The biaxial strain in the (0001) plane is varied until the density of AuSbTe2 (R3m) comes to 8.67 g/cm³, within 0.01 g/cm³. The runs use PET-MAD-S 1.6 in UPET. Only -1.5, -1, -0.5 and 0 % are possible as settings for the runs.

The first run, at 0 %, gives 8.62 g/cm³. The current result is too low, and stretching a crystal usually lowers its density. The search therefore continues with -1 %, which gives 8.71 g/cm³. A linear estimate from the last two runs points to about -0.56 %. The closest setting on offer is -0.5 %. It gives 8.67 g/cm³. That meets the target within the tolerance, so the search finishes with three runs.